### Finding the pressure that gives CdAu3 (Cu3Au type) the wanted maximum zone-centre phonon frequency without LO shift

This part looks for the pressure that gives CdAu3 (Cu3Au type) a maximum zone-centre phonon frequency without LO shift of 195 cm⁻¹, within 1 cm⁻¹. All runs use vdW-DF-C09 in SIESTA 5.4.2. We can only run the calculation at 0, 3, 6 and 12 GPa.

At 6 GPa, the first run gives 181 cm⁻¹.

The value is too low. With a single run we cannot yet tell the direction, so the next run is at 12 GPa, which gives 195 cm⁻¹. That falls within the tolerance, which finishes the search after two runs.